# Matching a chosen band gap among crystals of space group P-4m2: a worked exercise

There are 11 candidates, all of them crystals of space group P-4m2. We want one with a band gap of 0.909 eV, accurate to 0.050 eV. The calculations use revPBE, run in GPAW. We already know the mean nearest-neighbour distance for every candidate from earlier calculations. They are collected in the following table.

```
candidate  mean nearest-neighbour distance (Å)
LiInTe2                                   2.82
ZnCdTe2                                   2.76
AlBiSb2                                   2.82
InBAs2                                    2.31
SiGe2Sn                                   2.53
Cd2TeSe                                   2.77
Ge6SnPb5                                  2.79
SiC3                                      1.70
ZrGeO4                                    1.96
TiGeO4                                    1.86
Al2AsP                                    2.43
```

Among crystals of space group P-4m2, a larger mean nearest-neighbour distance mostly goes with a smaller band gap. This is known from earlier results. It helps us choose the next candidate.

Step 1: calculate SiGe2Sn. The result is 0.000 eV.

We are below the target. We therefore move to a smaller mean nearest-neighbour distance. The candidate ZrGeO4 has 1.96 Å and gives 0.943 eV.

The value matches the target within the tolerance. This crystal is the one sought, found after two runs.